Finding the biaxial strain in the (0001) plane at which SiC (wurtzite) reaches a target density

The task is to find the biaxial strain in the (0001) plane at which SiC (wurtzite) has a density of 3.08 g/cm³, to within 0.01 g/cm³. Calculations with EDIP, performed in LAMMPS 22 Jul 2025, provide the answer. Runs are available at 0, +1, +2 and +3 % and at no other settings.

A first calculation is made at +1 %. The result is 3.16 g/cm³.

Because the current value is too high and stretching a crystal usually lowers its density, the setting is moved accordingly. The run at +3 % gives 3.08 g/cm³. This result lies within the tolerance of the target, and the search ends here.